For SnTeS (P3m1), the pressure is sought at which the mean nearest-neighbour distance equals 2.768 Å to within 0.003 Å. The runs are done with PBE+D3(BJ) in CP2K. The available settings are limited to 0, 2, 4 and 6 GPa.

Starting at 0 GPa gives a value of 2.789 Å.

It is known that pressure usually brings the atoms closer together. The value so far being too high, 2 GPa was chosen next and gave 2.774 Å.

Continuing in the same direction, the next run at 6 GPa gives 2.744 Å.

With the target between the values at 2 GPa and 6 GPa, the run at 4 GPa comes next and gives 2.759 Å.

Between the adjacent settings 2 GPa and 4 GPa, the result passes the target of 2.768 Å. Both values miss the tolerance. The best available is 2 GPa, giving 2.774 Å. Interpolating linearly, the target would be reached at about 2.8 GPa.